We searched among 13 crystals of space group P3m1 for one with an elastic constant C12 of 54.9 GPa, within 4.0 GPa, calculating the elastic constant C12 of one candidate at a time with PET-OMat-S in UPET. Earlier calculations had given the volume per atom for every candidate. These values are collected in the following table.

| candidate | volume per atom (Å³) |
|---|---|
| In4As3P | 28.9 |
| In2SbAs | 33.1 |
| VW3N4 | 11.6 |
| Al2B2P3N | 13.6 |
| Si2SnC5 | 11.0 |
| Mg4TeSeS2 | 26.6 |
| Be2CdHgS4 | 20.1 |
| Al3CoCu | 14.2 |
| Al6As5P | 23.1 |
| NiAuSn2 | 20.2 |
| ZrVN2 | 10.5 |
| Ga2CS | 16.5 |
| Al3NiIrRu | 13.1 |

The choice was guided by earlier results for crystals of space group P3m1: among them, a larger volume per atom mostly came with a lower elastic constant C12. We began with In4As3P and obtained 36.0 GPa. The last value fell short of the target, so Mg4TeSeS2, with its smaller volume per atom of 26.6 Å³, was calculated next, giving 36.5 GPa. Since the value was below the target, the search moved to a smaller volume per atom with Al6As5P, at 23.1 Å³, which gave 43.0 GPa. From the last two results, a linear estimate gave a volume per atom of about 16.7 Å³. Of those not yet calculated, Ga2CS was nearest at 16.5 Å³. It gave 53.5 GPa. This crystal met the target within the tolerance, and the search ended after four runs.